Among 11 films that contain zinc, we look for one whose surface energy lies within 0.04 J/m² of 1.42 J/m². The calculations use the unnamed code at the r2SCAN level, one candidate at a time. The mean nearest-neighbour distance of each candidate is known from earlier calculations and is listed below.

| candidate | crystal structure | film | mean nearest-neighbour distance (Å) |
|---|---|---|---|
| ScZnGaO4(11-20) | R3m | 4.9 Å | 1.908 |
| Y2ZnPt(110) | P4/mmm | 5.0 Å | 2.842 |
| Zn5Au(10-10) | P-62m | 8.2 Å | 2.597 |
| ZnGeO3(100) | Pnma | 7.6 Å | 1.859 |
| MgZnO2(11-20) | P3m1 | 9.8 Å | 1.925 |
| Mg2ZnCdO4(010) | Amm2 | 16.0 Å | 1.966 |
| ZnCd4Te4Se(100) | I-4m2 | 4.5 Å | 2.659 |
| SrZn2Ag(110) | P4/mmm | 12.1 Å | 2.812 |
| Zn4CdTeSe4(010) | Imm2 | 4.1 Å | 2.419 |
| Zn2BeSe2S(11-20) | P3m1 | 7.6 Å | 2.242 |
| ZnHg4S5(11-20) | R3m | 8.3 Å | 2.428 |

The search draws on a trend seen in earlier results for films that contain zinc, where a larger mean nearest-neighbour distance mostly comes with a lower surface energy.

The first candidate is Zn2BeSe2S(11-20), with a calculated surface energy of 0.31 J/m². Since the value is too low, ScZnGaO4(11-20) is tried next because of its smaller mean nearest-neighbour distance of 1.908 Å. Its result is 1.42 J/m². As this falls within the tolerance, the search ends with this crystal after two runs.